The question is which of these 8 crystals of space group P6/mmm has a density of states near the Fermi level of 0.54 states/eV per atom, within 0.01 states/eV per atom. The density of states near the Fermi level is calculated with LDA in GPAW, one candidate at a time.

Here is the volume per atom of each candidate, taken from earlier calculations:

```
candidate  volume per atom (Å³)
SrZn5                    16.916
SrCu5                    14.811
YGa2                     19.645
HfB2                      9.527
Al3Mo4                   14.353
TaB2                      8.838
LaRu3Si2                 16.033
AlNi                     13.304
```

Earlier results for crystals of space group P6/mmm show that those with a larger volume per atom mostly have a higher density of states near the Fermi level. That guides the choice of the next candidate.

Starting with HfB2, the calculated density of states near the Fermi level is 0.10 states/eV per atom.

The result is below the target, so I moved to a crystal with a larger volume per atom, namely LaRu3Si2 at 16.033 Å³. It gives 0.91 states/eV per atom.

A linear estimate from the last two points places the target near a volume per atom of 13.061 Å³. The nearest candidate left is AlNi (13.304 Å³), which gives 0.37 states/eV per atom.

Drawing a straight line through the last two results gives a volume per atom of roughly 14.163 Å³. The closest remaining match is Al3Mo4 at 14.353 Å³, with a result of 0.54 states/eV per atom.

With this result inside the tolerance, the search is complete after four runs.